**Worked exercise: searching crystals with the zinc-blende structure for a given elastic constant C11**

Which of 8 crystals with the zinc-blende structure has an elastic constant C11 of 52 GPa, within 5 GPa? The elastic constant C11 is calculated with optB86b-vdW in VASP 6.6.1, one candidate at a time.

The table below lists the volume per atom for each candidate, taken from earlier calculations.

| candidate | volume per atom (Å³) |
|---|---|
| InN | 15.8 |
| CdTe | 35.2 |
| AlSb | 29.8 |
| InAs | 29.0 |
| ScN | 14.4 |
| InSb | 35.6 |
| SiC | 10.5 |
| AlAs | 23.3 |

For crystals with the zinc-blende structure, earlier results suggest that the elastic constant C11 tends to be lower when the volume per atom is larger. We let this guide the search. Starting with InN, we find an elastic constant C11 of 163 GPa. The result is above the target. The next candidate should have a larger volume per atom, so we take AlAs (23.3 Å³) and obtain 105 GPa. A straight line through the last two results puts the target at a volume per atom of about 30.2 Å³. Of the remaining crystals, AlSb comes nearest (29.8 Å³), and it gives 78 GPa. Since the value is too high, we look for a larger volume per atom. CdTe, at 35.2 Å³, gives 49 GPa. We have found the crystal we were looking for, which ends the search.